### Picking a crystal from crystals of space group Pmmm by its density

This page records a search among 10 crystals of space group Pmmm for a density of 15.51 g/cm³ (tolerance 0.40 g/cm³). Calculations were done one by one with SevenNet-l3i5 in SevenNet.

The candidates, with their known mean atomic mass:

| candidate | mean atomic mass (u) |
|---|---|
| CoNi2Pt | 93 |
| KNaNbVO6 | 30 |
| TiCoNiIr | 89 |
| NbCoNiIr | 101 |
| CoNiPtW | 124 |
| KNaTaNbO6 | 43 |
| MnFeNiPd | 69 |
| Zr2HfSiO8 | 43 |
| Al8CuPtRu6 | 68 |
| TaCoNiIr | 123 |

The choice follows a trend seen earlier among crystals of space group Pmmm, where a higher mean atomic mass mostly goes with a higher density.

1. The first candidate is Al8CuPtRu6, and its density comes out as 8.17 g/cm³.
2. To bring the value up I chose CoNiPtW, with a higher mean atomic mass (124 u). It gives 15.63 g/cm³.

This crystal is the match, and the search is finished after two runs.